### Finding the right strain along the line at right angles to a shortest lattice vector under uniaxial stress for a chosen minimum direct gap in W2MoSe3S3 (single layer)

The question is simple: for which strain along the line at right angles to a shortest lattice vector under uniaxial stress does the minimum direct gap of W2MoSe3S3 (single layer) come to 1.720 eV, within a margin of 0.010 eV? Calculations with GFN1-xTB in tblite 0.8.0 supply the answer. Any answer has to come from a short list, since runs are available at 0, +1.2, +2.4 and +3.6 % and nowhere in between.

The first run, at +1.2 %, gives 1.788 eV. The result lies above the target. To learn which way to move, we need a second point, so the next run is at 0 %. It comes out at 1.859 eV. If the last two results are joined by a straight line, the target lies at about +2.3 %. The nearest setting available, +2.4 %, gives 1.718 eV. That lies within the tolerance, and no further runs are needed.